### Identifying a crystal with the target band gap among films that contain zinc

Among 12 films that contain zinc, we look for one with a band gap of 2.656 eV within 0.100 eV, calculating candidates one at a time with PBE in Quantum ESPRESSO 7.5. Earlier calculations give the following values of mean nearest-neighbour distance for the candidates.

```
candidate           crystal structure                    film  mean nearest-neighbour distance (Å)
Zn5TeSe4(100)                   I-4m2                   4.1 Å                                 2.42
MgZnSeS(11-20)                   P3m1                  10.1 Å                                 2.38
ZnCd2Hg2Te5(11-20)                R3m                   9.3 Å                                 2.76
Zn4TeSe2S(11-20)                 P3m1                   6.1 Å                                 2.41
ZnCd2Se2S(010)                     Cm                   6.3 Å                                 2.44
Zn2AlNi3(101)                  P4/mmm                   8.0 Å                                 2.45
ZnRh2Bi(10-10)                      –  7 Å, Zn at the surface                                 2.61
SrHfZn2(110)                   P4/mmm                   4.9 Å                                 2.85
CaZnCd(010)                      Ima2                   8.0 Å                                 2.86
ZnPd3(0001)                  P6_3/mmc                   4.5 Å                                 2.68
ZnCdO2(010)                        Cm                   8.6 Å                                 2.01
ZnBeO2(110)                     I-42d                   6.1 Å                                 1.67
```

Earlier results for films that contain zinc show that those with a larger mean nearest-neighbour distance mostly have a smaller band gap, which guides the choice.

First, Zn5TeSe4(100) is calculated, giving 1.964 eV.

Since the result is too low, we turn to a smaller mean nearest-neighbour distance and take ZnCdO2(010) (2.01 Å). It gives 0.753 eV.

Against the rule of thumb, ZnCdO2(010) moved the result away from the target. The mean nearest-neighbour distance is evidently not the only factor, and the search goes on. A smaller mean nearest-neighbour distance should raise the result, so ZnBeO2(110) (1.67 Å) is calculated next, giving 2.631 eV.

The search therefore ends here, with this crystal as the one sought.